## Candidates from films that contain bismuth with a target ionisation energy

One candidate at a time, the ionisation energy of 12 films that contain bismuth is calculated with PBE in VASP 6.6.1 until one comes to 5.079 eV, within 0.100 eV. The table lists the mean nearest-neighbour distance of every candidate, taken from earlier calculations.

```
candidate          crystal structure                    film  mean nearest-neighbour distance (Å)
Rb2KBi(0001)                       –  12 Å, K at the surface                                3.798
LiBiO3(11-20)                   R-3c                   5.5 Å                                2.001
NaBiSe2(001)                   Fd-3m                   9.1 Å                                2.898
Bi2Sb2Te3Se3(010)                 Cm                   4.2 Å                                2.700
BiSb(11-20)                      R3m                   4.5 Å                                3.010
GaBi(110)                zinc blende                   4.6 Å                                2.753
TaBiO4(110)                 I4_1/amd                   8.0 Å                                1.949
ZnBi(010)                       Pbca                   4.1 Å                                2.642
SrAuBi(11-20)               P6_3/mmc                   9.8 Å                                2.949
KBiS2(11-20)                    R-3m                   6.2 Å                                2.883
GaBiO3(001)                     C2/m                  20.7 Å                                2.053
AlGaBiSb(11-20)                  R3m                   4.5 Å                                2.681
```

For films that contain bismuth, previous results link a larger mean nearest-neighbour distance to a lower ionisation energy in most cases, which informs the next choice.

The first candidate is ZnBi(010), with a calculated ionisation energy of 4.269 eV.

This is too low, so the next candidate has a smaller mean nearest-neighbour distance: GaBiO3(001), with 2.053 Å. It gives 5.039 eV.

The target value 5.079 eV is met by this crystal, and the search stops.